Finding the biaxial strain in the (11-20) plane that gives Tl8Te2SeC4S (R3m) a desired density

We want to find the biaxial strain in the (11-20) plane at which Tl8Te2SeC4S (R3m) has a density of 8.426 g/cm³, to within 0.020 g/cm³, using PBEsol calculations in the unnamed plane-wave code. Calculations are available only at the following settings: -2, -1, 0, +1 and +2 %.

Starting at 0 %, the result is 8.517 g/cm³. The value so far is too high. Since stretching a crystal usually lowers its density, the next setting to try is +2 %, which gives 8.307 g/cm³.

Following a straight line through the previous two results leads to about +0.9 %, so the next run is at +1 %. It gives 8.421 g/cm³. That is close enough to the target of 8.426 g/cm³, and the search stops.